This section determines the pressure at which the mean nearest-neighbour distance of TaAl3 (I4/mmm) reaches 2.7012 Å, within 0.0030 Å, using rev-vdW-DF2 calculations in VASP. Runs can be carried out at 0, 3, 6 and 9 GPa, and at no other setting.

Starting at 0 GPa, the calculation returns 2.7191 Å. The value obtained so far is too high. Since pressure usually brings the atoms closer together, the next run uses 6 GPa, which gives 2.6829 Å. A straight line through the last two runs reaches the target at about 3.0 GPa. The nearest available setting is 3 GPa, which gives 2.7003 Å. The result therefore matches the target of 2.7012 Å within the tolerance, and no further runs are needed.

The following table gives all runs in the order in which they were carried out.

```
pressure (GPa)  mean nearest-neighbour distance (Å)
0                                            2.7191
6                                            2.6829
3                                            2.7003
```